Using PBEsol in VASP, we look through 12 films with (100) faces one by one for a minimum direct gap of 2.1 eV, within 0.1 eV. We already have the mean nearest-neighbour distances of all the candidates from earlier work:

```
candidate,crystal structure,film,mean nearest-neighbour distance (Å)
CdPbS2(100),Pmn2_1,7.7 Å,2.512
Al3In2P5(100),Imm2,6.0 Å,2.385
TiO2(100),P4_2/mnm,4.6 Å,1.816
Ag2S(100),Cmcm,4.7 Å,2.355
K2S3(100),Cmc2_1,7.1 Å,2.484
Ga3In2As4P(100),I-4m2,6.1 Å,2.488
CdPb3Te4(100),C2/m,7.3 Å,3.008
AlInP2(100),Pmn2_1,6.0 Å,2.384
Sr2HfSnO6(100),I4/m,8.5 Å,2.103
Ba2ZrS4(100),I4/mmm,12.3 Å,2.658
Ga2InSb3(100),Imm2,8.8 Å,2.672
LiCuBr2(100),Pmn2_1,8.0 Å,2.389
```

Previous results for films with (100) faces point to a trend: a larger mean nearest-neighbour distance mostly comes with a smaller minimum direct gap. The search follows this trend. The search begins with TiO2(100), giving 3.3 eV. The result is too high. Choosing a larger mean nearest-neighbour distance, we take Ag2S(100), whose mean nearest-neighbour distance is 2.355 Å, and get 2.2 eV. The result meets the target of 2.1 eV, so this is the crystal we wanted.